Which share of Te replaced by S brings the band gap of MgCd3Te2Se2 (Pm) to 0.544 eV? We accept results within 0.050 eV. Each run is done with VASP 6.6.1 at the PBEsol level. The list of possible settings is fixed: 0, 25, 50, 75 and 100 %. Runs at other settings are not possible.

At 50 %, the first calculation gives 0.786 eV. The value is above the target. To find the direction, a second run is made at 75 %. The result is 0.978 eV. Drawing a straight line through the last two results gives about 18 %. The next run is at 25 %, the nearest option. The result is 0.688 eV. The last two runs suggest, by a straight line, a setting of about 0 %. The closest we can use is 0 %. It gives 0.460 eV. No setting reaches the target of 0.544 eV. The results for 0 % and 25 % lie on either side of it. Neither is within the tolerance. The closest is 0 %, with 0.460 eV. A straight line between the two results reaches the target at about 9 %.